Matching a specified transverse speed of sound among crystals of space group Amm2

This search determines which of 9 crystals of space group Amm2 reaches a transverse speed of sound of 3.52 km/s within 0.07 km/s. The transverse speed of sound is obtained with MACE-MPA-0 in MACE, for one candidate per run.

Table: volume per atom of each candidate, taken from earlier calculations.

| candidate | volume per atom (Å³) |
|---|---|
| MgZn2CdO4 | 14.1 |
| TiWMoSi3 | 14.2 |
| Ta5Nb3N8 | 10.8 |
| ScNbPb2O6 | 14.5 |
| TaWSi2Ge2 | 14.7 |
| Al3GaSb2As2 | 26.5 |
| Ti5NiSi2B | 13.8 |
| K2TaBiO6 | 14.5 |
| WMo4C5 | 10.3 |

Earlier results for crystals of space group Amm2 show that those with a larger volume per atom mostly have a lower transverse speed of sound. This guides the choice of candidates.

For Ti5NiSi2B, the first crystal calculated, the transverse speed of sound comes out as 4.27 km/s. Since the value exceeds the target, the search moves to a larger volume per atom. TaWSi2Ge2, at 14.7 Å³, gives 3.53 km/s. The search is complete: the crystal sought has been identified after two runs.